Among 14 crystals that contain hafnium, one with a maximum zone-centre phonon frequency without LO shift of 211 cm⁻¹ within 20 cm⁻¹ is sought. r2SCAN calculations in VASP treat one candidate at a time. Known volume per atom of the candidates, from earlier calculations:

| candidate | volume per atom (Å³) |
|---|---|
| SrHfSb2S2 (P4mm) | 24.3 |
| Hf2Pd (I4/mmm) | 19.2 |
| HfOs (CsCl type) | 17.0 |
| CaHfO3 (cubic perovskite) | 13.5 |
| HfGe (zinc blende) | 27.8 |
| HfTiN2 (P4/mmm) | 10.6 |
| HfNbCN (P4/mmm) | 11.5 |
| HfPtSi (half-Heusler) | 18.6 |
| HfCoBi (half-Heusler) | 19.3 |
| HfAl (P4/mmm) | 18.5 |
| HfWSi (Pnma) | 16.4 |
| HfTiB4 (P6/mmm) | 9.2 |
| HfTa3C4 (Pm-3m) | 11.4 |
| MgHfN2 (I4_1/amd) | 11.1 |

Among crystals that contain hafnium, a larger volume per atom has mostly gone with a lower maximum zone-centre phonon frequency without LO shift in earlier results. The choice of the next candidate relies on this, within crystals that contain hafnium only.

1. A first calculation for MgHfN2 yields 584 cm⁻¹.
2. Above target, so a larger volume per atom is needed. HfCoBi, at 19.3 Å³, gives 219 cm⁻¹.

This crystal is the one sought, and the search ends after two runs.